At what strain along [0001] under uniaxial stress does BaTiO3 (R3m) reach a minimum direct gap of 2.3 eV, within 0.1 eV? I addressed this with a series of TPSS calculations in VASP. I took the crystal structures from earlier relaxations performed with PBEsol. Calculations can be carried out only at the following settings: -3, -1.5, 0, +1.5 and +3 %.

The first run, at 0 %, gave 2.7 eV. The result is too high, but one point cannot show the direction of change, so I added a run at +1.5 %. This gave 2.8 eV. The last step moved the wrong way, so I next tried -3 %, on the other side, which gave 2.3 eV. This is close enough to 2.3 eV to fall within the tolerance, so no further runs were needed.